# Finding a crystal with a chosen electron affinity among films with (100) faces

Here we search 8 films with (100) faces for an electron affinity of 3.344 eV within 0.030 eV. We run PBE+D3 calculations in VASP 6.6.1, one candidate after the other. Keep in mind that the structures were not relaxed with the same method: the relaxation was done with r2SCAN. The table below lists the band gap of each candidate, taken from earlier calculations.

```
candidate        crystal structure    film  band gap (eV)
GaB2As3(100)                  Imm2   3.6 Å            1.4
MgCdHg3S5(100)                Imm2   8.3 Å            1.2
Al4GaSb5(100)                 Imm2   8.7 Å            0.8
Al2GaSbAs2(100)              I-4m2   8.4 Å            0.8
KAgSb2S4(100)                   C2  13.6 Å            1.5
KAg2AsO4(100)                I-42m  14.7 Å            0.5
AlIn2SbAs2(100)               Imm2   8.7 Å            1.0
ZnCd2Se2S(100)               I-4m2  10.5 Å            1.4
```

The search is guided by a trend seen in earlier results for films with (100) faces, where a larger band gap mostly goes with a smaller electron affinity.

For KAg2AsO4(100), our first candidate, the calculation gives 4.723 eV.

To bring the result down, we pick a crystal with a larger band gap, namely KAgSb2S4(100) at 1.5 eV. The calculation gives 3.357 eV.

This crystal meets the target of 3.344 eV within the tolerance, so it is the one we were looking for. The search took two runs.